The band gap is to be calculated with LDA in FLEUR MaX-R8.1, one crystal at a time, until one of 13 crystals of space group P3m1 is found with a value of 2.860 eV, within 0.100 eV. Structural relaxation was not part of these runs. It had been done before, with PBEsol. The table gives the known mean atomic mass of all candidates.

| candidate | mean atomic mass (u) |
|---|---|
| ScAl2N3 | 23.5 |
| Al3GaAs2P2 | 45.3 |
| Ag6Au5Sb3 | 142.7 |
| LuYO3 | 62.4 |
| Al2GaAs3 | 58.1 |
| AlIn3N4 | 53.4 |
| TiNbWN3 | 61.1 |
| SiSn3 | 96.1 |
| Mg2HgTe2Se | 97.2 |
| CoCuPt | 105.9 |
| GaBPN | 31.4 |
| CuSbTe2 | 110.1 |
| AlGa7P8 | 47.7 |

In earlier results for crystals of space group P3m1, those with a higher mean atomic mass mostly had a smaller band gap. This trend is used to decide which candidate to try next. Candidate 1 is AlGa7P8, giving 1.265 eV. Since the value is too low, the next crystal should have a lower mean atomic mass. The choice is ScAl2N3, at 23.5 u, and it yields 2.833 eV. This crystal is the one that was looked for, so the search ends here.